The question now is at which share of Au replaced by Pd the volume per atom of Au (fcc) reaches 16.57 Å³, to within 0.10 Å³. I answer it with PBEsol calculations in VASP. I can only run the calculation at 0, 12.5, 62.5, 75 and 100 %, so I will restrict the search to these settings.

At 62.5 % I obtain 15.40 Å³. That is too low, and a single run does not tell me which way to go, so I try 75 % next. This gives 15.10 Å³. A linear estimate based on the last two runs points to about 14 %. At 12.5 %, the nearest available setting, the result is 16.64 Å³. This is close enough to the target of 16.57 Å³, and the search ends after three runs.